This record addresses the following question: which of 17 crystals of space group P3m1 has a minimum direct gap of 1.59 eV, within 0.10 eV? The minimum direct gap is calculated for one candidate at a time with PBEsol in VASP 6.6.1.

Values of formation energy from earlier calculations are available for all candidates and are shown here.

| candidate | formation energy (eV/atom) |
|---|---|
| YScO3 | -3.58 |
| MgZnHg2S4 | -0.62 |
| AlGaIn4P6 | -0.26 |
| MgHg2S3 | -0.58 |
| Sr2PH | -0.79 |
| MgBeSe2 | -0.91 |
| Zn3Pb3Se5S | -0.46 |
| NaYSO | -1.96 |
| B3BiAs2 | 0.36 |
| Mg2Pb2SeS3 | -0.81 |
| MgBeCd2Te4 | -0.41 |
| In3AsP2 | -0.19 |
| LuAlO3 | -3.23 |
| MgZnCd4S6 | -0.77 |
| Zn5CdSe2S4 | -0.72 |
| AuBiO2 | -0.36 |
| YAlAs2 | -0.58 |

Earlier results for crystals of space group P3m1 show that those with a higher formation energy mostly have a smaller minimum direct gap. This guides the choice of the next candidate. For MgZnCd4S6, the first crystal calculated, the minimum direct gap is 1.34 eV. This result is too low. A crystal with a lower formation energy is therefore next. This is MgBeSe2, with a formation energy of -0.91 eV/atom. It gives 2.55 eV. The value is above the target. Next comes a crystal with a higher formation energy: Sr2PH, at -0.79 eV/atom. Its result is 1.53 eV. This crystal is the one that was sought, and the search ends here.